**Finding the biaxial strain in the (0001) plane at which Ti (hcp) reaches a target minimum optical phonon frequency**

Which biaxial strain in the (0001) plane gives Ti (hcp) a minimum optical phonon frequency of 118 cm⁻¹, allowing 1 cm⁻¹? The answer comes from calculations with PBEsol, run in the unnamed plane-wave code. Runs can only be done at -3.6, -2.4, -1.2 and 0 %. Nothing in between is available.

The first run, at 0 %, gives 128 cm⁻¹. With the first run at an extreme setting giving too high a value, there was only one way to go, and -2.4 % was run next, giving 118 cm⁻¹. The target of 118 cm⁻¹ is met within the tolerance, and the search finishes after two runs.